## ZnF2 (rutile): search over share of Zn replaced by Mg for a target volume per atom

Calculations with PET-MAD-S 1.6+D3(BJ) in UPET 0.3.1 were used to find the share of Zn replaced by Mg that brought the volume per atom of ZnF2 (rutile) to 11.44 Å³, within 0.04 Å³. Settings available for the runs: 0, 25, 50, 75 and 100 %. Nothing in between could be run.

The first run, at 25 %, gave 11.26 Å³. Too low. With only one point the direction was not known, so a second run followed at 50 %, giving 11.08 Å³.

The change went away from the target. Reversed to 0 %, which gave 11.44 Å³. The search ended here, since the result was inside the tolerance. Total: three runs.